We search for the pressure that brings the lattice parameter a of CaHf2PbO6 (P4/mmm) to 5.794 Å, with a tolerance of 0.003 Å. Each run uses PBE in CP2K 2026.2. Only the settings 0, 1.5, 3 and 6 GPa are available for runs.

The search begins at 0 GPa, with a result of 5.808 Å. The value so far is too high. Since pressure usually shortens the lattice parameters, the next run uses 1.5 GPa. It gives 5.792 Å. The value is close enough to the target, so the search ends after two runs.